Here 11 crystals of space group Imm2 that contain carbon are screened for a formation energy of 0.3211 eV/atom, with a tolerance of 0.0600 eV/atom, by calculating one candidate after the other with PBE in the unnamed plane-wave code.

The candidates and their volumes per atom, as obtained in earlier calculations, are as follows:

<table>
<tr><th>candidate</th><th>volume per atom (Å³)</th></tr>
<tr><td>TaNb2CN2</td><td>11.05</td></tr>
<tr><td>Si4Ge4PbC</td><td>21.20</td></tr>
<tr><td>Si2GeSnC2</td><td>15.42</td></tr>
<tr><td>Ti4MoCN4</td><td>9.79</td></tr>
<tr><td>Ti4WCN4</td><td>9.81</td></tr>
<tr><td>SnGeSiC</td><td>18.42</td></tr>
<tr><td>Ta3WMoC5</td><td>10.91</td></tr>
<tr><td>SiSnC2</td><td>14.79</td></tr>
<tr><td>Ti3WCN</td><td>12.88</td></tr>
<tr><td>PtSi2SnC2</td><td>14.37</td></tr>
<tr><td>TaSi4Ge4C</td><td>19.78</td></tr>
</table>

Among crystals of space group Imm2 that contain carbon, earlier results indicate that a larger volume per atom usually goes with a higher formation energy. That trend is used to guide the search.

First up is TaNb2CN2, with a result of -0.8754 eV/atom.

As the result lies below the target, the search continues with TaSi4Ge4C, where the volume per atom is larger at 19.78 Å³, and obtains 0.2464 eV/atom.

A straight line through the last two results puts the target at a volume per atom of about 20.36 Å³. Of the remaining candidates, Si4Ge4PbC comes closest at 21.20 Å³, and it gives 0.3209 eV/atom.

That matches the target of 0.3211 eV/atom, and the search ends after three runs.